Calculations with r2SCAN in VASP are used to find out at which strain along [1-100] under uniaxial stress the mean nearest-neighbour distance of GaIn3P4 (P3m1) equals 2.4889 Å, within 0.0005 Å. Only the following settings are available for runs: -1, 0, +1 and +2 %.

A first calculation at -1 % yields 2.4795 Å. Our current result is too low. We know that stretching a crystal usually moves its atoms apart, and this tells us to move to +1 %. There the value is 2.4880 Å. The last step went the right way but not far enough, so we go further, to +2 %. This gives 2.4905 Å. No setting meets the target of 2.4889 Å. Its value lies between the results for the neighbouring settings +1 % and +2 %, but both miss the tolerance. The nearer one is +1 %, which gives 2.4880 Å. Interpolating linearly between them, the target would be reached at about +1.4 %.